# Dependence of the minimum direct gap of Zn2InCuSe4 (I-42m) on pressure

The pressure is sought at which Zn2InCuSe4 (I-42m) has a minimum direct gap of 0.222 eV, with a tolerance of 0.006 eV. Calculations with PBE in VASP decide the question. Only the settings 0, 0.5, 1, 1.5 and 2 GPa can be computed.

The search begins at 0 GPa, where the value obtained is 0.183 eV.

An extreme setting was used first and gave a value below the target. The search is thus confined to the settings on the opposite side, of which 1 GPa is taken next. It yields 0.239 eV.

Assuming a straight line through the last two results, the target lies near 0.70 GPa. The run is made at the closest available setting, 0.5 GPa, and gives 0.211 eV.

None of the available settings gives a result within the tolerance of the target value. The results for 0.5 GPa and 1 GPa, which are neighbours, enclose 0.222 eV. The closer one belongs to 0.5 GPa and amounts to 0.211 eV. Linear interpolation places the target at about 0.70 GPa.